**Exercise: finding a wanted maximum atomic spin moment among crystals of space group Cmcm**

There are 11 candidates, all of them crystals of space group Cmcm. We want one with a maximum atomic spin moment of 2.8 μB, accurate to 0.3 μB. The calculations use PBE+U, run in VASP.

For each candidate, the volume per atom is known from earlier work. We list them here.

```
candidate  volume per atom (Å³)
Gd3SbO7                   14.11
Gd2Zn9Co3                 15.99
NaVCdO4                   14.11
MnGa4O7                   13.27
EuLuCuS3                  21.08
HfMnTlF7                  15.69
Mg2VBiO6                  13.86
ZrMnInF7                  15.80
TiMnTlF7                  14.66
ZrMnTlF7                  15.87
Na6CrO5                   12.83
```

For crystals of space group Cmcm, earlier results link the volume per atom to the maximum atomic spin moment. A larger volume per atom mostly comes with a larger maximum atomic spin moment. The search follows this trend. A first calculation for Gd2Zn9Co3 yields a maximum atomic spin moment of 7.0 μB. That value is too high. A smaller volume per atom should help, so we try Na6CrO5 (12.83 Å³). The result is 2.1 μB. From the last two points, a straight line predicts a volume per atom of roughly 13.28 Å³. The nearest remaining crystal is MnGa4O7, with 13.27 Å³. It yields 4.6 μB. Consider the range that the search rule and the earlier results allow. The wanted volume per atom lies between 12.83 Å³ and 13.27 Å³. We check the untried candidates against this range. None of them falls inside it. The best result remains 2.1 μB, obtained for Na6CrO5.